# Selecting from crystals of space group C2 by Debye temperature

Which of 14 crystals of space group C2 has a Debye temperature of 675.7 K, within 20.0 K? The Debye temperature is calculated with PET-OMat-S+D3(BJ) in UPET, one candidate at a time. Earlier calculations give the mean nearest-neighbour distance of each candidate:

```
candidate       mean nearest-neighbour distance (Å)
TaNbBi2                                        2.85
TaNbSb2                                        2.77
In5As3P2                                       2.58
ScInN2                                         2.25
TaNbN2                                         2.21
Mg2Ge2Sb3As                                    2.57
Mg6TeS5                                        2.46
Cd2Ge2AsP3                                     2.40
Cd2Sn2AsP3                                     2.54
In5Sb2As3                                      2.69
AlGa3Ru2                                       2.56
Si3Ge3N8                                       1.76
Mg3Zn2CdHg2Te8                                 2.70
MgZn2Cd3Hg2Te8                                 2.71
```

Among crystals of space group C2, a larger mean nearest-neighbour distance mostly goes with lower values of Debye temperature, according to earlier results. The search uses this.

First comes Mg2Ge2Sb3As, which gives 221.6 K. That is too low, so a crystal with a smaller mean nearest-neighbour distance comes next: TaNbN2, with 2.21 Å. It gives 663.3 K. The search therefore ends here with the crystal sought.